Finding the strain along [001] under uniaxial stress that gives PbSe (rock salt) a chosen volume per atom

The question here is which strain along [001] under uniaxial stress brings the volume per atom of PbSe (rock salt) to 27.78 Å³, with a tolerance of 0.05 Å³. The runs were done with PBEsol in VASP. Only the settings -3, -2, -1 and 0 % are available for runs.

We start at -2 % and obtain 27.94 Å³. The value so far is too high. Since stretching a crystal usually gives it more volume, the next run uses -3 %, which gives 27.70 Å³. There is no setting that works here. The target of 27.78 Å³ falls between the results for -3 % and -2 %, two neighbouring settings, and both miss it by more than the tolerance. -3 % is nearer, at 27.70 Å³. A straight-line estimate gives about -2.7 %.